The task is to identify, from 11 crystals of four elements, a crystal whose effective hole mass equals 0.5 mₑ within 0.1 mₑ. I proceed candidate by candidate, calculating the effective hole mass with revTPSS in VASP.

For each candidate I already have the minimum direct gap from previous calculations, which the following table lists.

```
candidate,minimum direct gap (eV)
GePbTeS (R3m),0.546
MgZn2Hg2S5 (Imm2),1.136
HfSnPb2O6 (P4/mmm),2.498
ZnCdSnO3 (Pmm2),0.789
Li2SnTeO6 (R3),2.200
Al3Ga3WO12 (R3),3.086
RbPbI2Br (Pmmm),2.372
LaAl2BiO6 (P-3m1),2.530
ZrGe2SnO6 (R3m),2.756
ZrTiPb2O6 (P4/mmm),1.707
Al3In2As3P2 (Imm2),1.412
```

Earlier results for crystals of four elements show that those with a larger minimum direct gap mostly have a larger effective hole mass. I use this to guide the choice of the next candidate.

I began with Al3In2As3P2, for which the effective hole mass comes out as 0.2 mₑ.

Since the value falls short of the target, the next candidate should have a larger minimum direct gap. I chose ZrTiPb2O6 (1.707 eV) and obtained 0.4 mₑ.

ZrTiPb2O6 meets the target of 0.5 mₑ with 0.4 mₑ, after two runs.